The question addressed here is at which strain along [010] under uniaxial stress the uniaxial stress of Ta2O5 (Cmmm) reaches -3.90 GPa, within 0.60 GPa, and calculations with VASP 6.6.1 at the PBE level are used to answer it. In practice this question can only be addressed at -2, -1, +1 and +2 %, since these are the only settings at which runs are possible.

At +1 %, the initial calculation yields 2.48 GPa.
The result so far was too high, and since more stretching needs more tensile stress, the next run used -2 %, which gave -5.41 GPa.
A straight line through the last two runs reaches the target at about -1.4 %, and the nearest available setting, -1 %, gives -2.63 GPa.
The target of -3.90 GPa falls between the results for -2 % and -1 %, two neighbouring settings, and since neither is within the tolerance, the search concluded without a match. The closest result is that of -1 %, at -2.63 GPa, while a straight line between the two points meets the target at about -1.5 %.